## A crystal with the wanted formation energy among crystals of space group P4/nbm

The target was a formation energy of -1.123 eV/atom, within 0.060 eV/atom. The candidates were 8 crystals of space group P4/nbm. I calculated one at a time, with PBEsol in GPAW 26.7.0. Here is the mean nearest-neighbour distance of each candidate from earlier calculations.

| candidate | mean nearest-neighbour distance (Å) |
|---|---|
| BaRu2PbO6 | 2.1102 |
| Ga4Pb | 2.8004 |
| HfGeO4 | 1.8686 |
| GaInSe2 | 2.6753 |
| PtPb4 | 2.8969 |
| SrAlGaSe4 | 2.5282 |
| ZnGa4 | 2.6279 |
| Ta4BC | 2.4264 |

The choice follows a trend seen for crystals of space group P4/nbm: where the mean nearest-neighbour distance is larger, the formation energy is mostly higher too.

1. The first candidate was PtPb4. Its formation energy came out at -0.137 eV/atom.
2. The result was above the target. So I went to a smaller mean nearest-neighbour distance and chose SrAlGaSe4 (2.5282 Å). That gave -1.146 eV/atom.

This one fits, so I stopped here.